To answer at which biaxial strain in the (0001) plane the minimum direct gap of ZnS (P6_3mc) reaches 2.104 eV within 0.004 eV, runs with LDA in CP2K are carried out. Within this work, runs are possible at -0.8, 0, +0.8 and +1.6 % and at no other settings.

The first run, at +1.6 %, gives 1.968 eV. Because the opening run already used the outermost setting and came out too low, the search could move in one direction only. The next run used +0.8 %, with the result 2.059 eV. The direction was right but the step too small, so the run continues further at 0 %, which yields 2.094 eV. Still short of the target after a step in the right direction, the search goes on to −0.8 %. The result is 2.104 eV. This is within the tolerance, so the search ends here.